Screening crystals of space group R3 by minimum optical phonon frequency

Among 12 crystals of space group R3, we look for one with a minimum optical phonon frequency of 85.76 cm⁻¹ ± 3.00 cm⁻¹. Candidates are calculated one by one with LDA in VASP. From earlier calculations, the candidates have the following bulk moduli:

```
candidate   bulk modulus (GPa)
Li2TaSbO6                150.3
MgZnGe2O6                196.9
AlGa2InO6                222.1
AlIn3O6                  192.1
MgHf2ZnO6                178.6
ScGaIn2O6                195.2
MgZnSn2O6                171.8
Li2NbBiO6                 79.2
SnPbBi2O6                 83.4
ScAlGaInO6               216.2
Na2TaNbO6                146.3
MgZnSi2O6                219.4
```

Earlier results for crystals of space group R3 show that those with a higher bulk modulus mostly have a higher minimum optical phonon frequency. This guides the choice.

The first candidate is MgZnSi2O6, with a minimum optical phonon frequency of 165.92 cm⁻¹.

The value is too high. Moving to a lower bulk modulus, we take SnPbBi2O6, whose bulk modulus is 83.4 GPa, and obtain 83.11 cm⁻¹.

This crystal is the one that was looked for, so the search ends after two runs.